Screening of crystals of three elements by maximum zone-centre phonon frequency without LO shift

The question is which of 16 crystals of three elements has a maximum zone-centre phonon frequency without LO shift of 134.47 cm⁻¹, within 20.00 cm⁻¹. Candidates were calculated one after another with PET-MAD-S 1.6 using UPET 0.3.1.

The following table gives the known mean atomic mass of every candidate.

```
candidate  structure  mean atomic mass (u)
InB2P3            R3                 38.23
In5TlBi6       P-4m2                169.36
InCuTe2         P3m1                108.39
Mg2IBr3        P-6m2                 69.20
Ag2AuSb        P-3m1                133.62
ZrNb3N4         R-3m                 53.25
Sc2Hf2Al3     P6/mmm                 75.41
HfAgGe        I4/mmm                119.66
Zr2N2O        I4/mmm                 45.29
Bi2TeO2       I4/mmm                115.51
Hg3Se2S        P-3m1                131.96
HfPtSi          Pnma                133.89
ZnPbS2          Pmmn                 84.17
GaInF6           R-3                 37.32
CdHgS2           R3m                 94.28
NbVSi2          Pmmm                 50.00
```

For crystals of three elements, earlier results indicate that the maximum zone-centre phonon frequency without LO shift is mostly lower where the mean atomic mass is higher. This was taken into account when the candidates were chosen.

1. First, HfPtSi was calculated, yielding a maximum zone-centre phonon frequency without LO shift of 391.24 cm⁻¹.
2. As the value exceeded the target, In5TlBi6, whose mean atomic mass is higher at 169.36 u, was calculated next and gave 122.11 cm⁻¹.

The search was accordingly concluded, this crystal being the one that was looked for.